Which of 10 crystals that contain palladium has a net spin moment per atom of 1.09 μB, within 0.03 μB? Candidates are calculated one at a time with revPBE in FLEUR MaX-R8.1. Structure relaxation had been done separately with PBEsol. The density of states near the Fermi level of each candidate is known from earlier calculations. The values are listed below.

| candidate | DOS within 0.2 eV of the Fermi level (states/eV per atom) |
|---|---|
| FePd (P4/mmm) | 0.6 |
| Co2AgPd (P2/m) | 1.1 |
| FeCoAuPd (Pmmm) | 0.8 |
| MnFeCoPd (Pmmm) | 1.5 |
| NiPd (WC type) | 1.9 |
| Fe2CoPd (P4/mmm) | 0.7 |
| CoPd (WC type) | 1.0 |
| CoPd (R-3m) | 1.1 |
| FeCoNiPd (Pmmm) | 0.7 |
| FeCoPdIr (Pmmm) | 1.1 |

For crystals that contain palladium, earlier results link the density of states near the Fermi level to the net spin moment per atom. Those with a higher density of states near the Fermi level mostly have a smaller net spin moment per atom. The search makes use of this trend.

For Co2AgPd, the first candidate, the net spin moment per atom is 0.95 μB. The value lies below the target. The next choice is FeCoAuPd, with a lower density of states near the Fermi level of 0.8 states/eV per atom. It gives 1.30 μB. A linear estimate from the last two results places the target near a density of states near the Fermi level of 1.0 states/eV per atom. The closest remaining candidate is CoPd (WC type), at 1.0 states/eV per atom, which gives 1.11 μB. This crystal meets the target within the tolerance. The search is complete.